# Which of the crystals of space group R-3m meets the maximum zone-centre phonon frequency without LO shift requirement

This memo describes a search among 12 crystals of space group R-3m for a crystal whose maximum zone-centre phonon frequency without LO shift is 614 cm⁻¹, within 40 cm⁻¹. Each candidate is calculated in turn with r2SCAN in VASP. For each candidate, the volume per atom has been calculated before. These values are collected in the table below.

| candidate | volume per atom (Å³) |
|---|---|
| ScTlSe2 | 26.2 |
| Ta2Al3Co | 14.5 |
| Mg3Cd2O5 | 10.8 |
| Ir | 14.3 |
| CsBiTe2 | 41.5 |
| BaCN2 | 20.4 |
| BaSiF6 | 13.0 |
| HgPbO2 | 20.8 |
| B | 7.2 |
| InHg | 26.0 |
| GaP | 20.3 |
| Bi | 36.6 |

The selection is guided by a trend seen in earlier results for crystals of space group R-3m: a larger volume per atom mostly comes with a lower maximum zone-centre phonon frequency without LO shift.

A first calculation for BaCN2 gives a maximum zone-centre phonon frequency without LO shift of 2033 cm⁻¹. This is too high, so the next candidate has a larger volume per atom: CsBiTe2, whose volume per atom is 41.5 Å³. It gives 126 cm⁻¹. A straight line through the last two results puts the target at a volume per atom of about 36.1 Å³. Of the candidates left, Bi comes nearest, at 36.6 Å³, and it gives 114 cm⁻¹. Against expectation, Bi lies further from the target. The volume per atom alone does not decide the outcome, so the search goes on. Since the value is too low, the next choice is ScTlSe2, with a smaller volume per atom of 26.2 Å³. The result is 265 cm⁻¹. The result is below the target. We therefore move to a crystal with a smaller volume per atom, namely HgPbO2 (20.8 Å³), which gives 628 cm⁻¹. That value is close enough to 614 cm⁻¹, so this crystal is the one sought, found after five runs.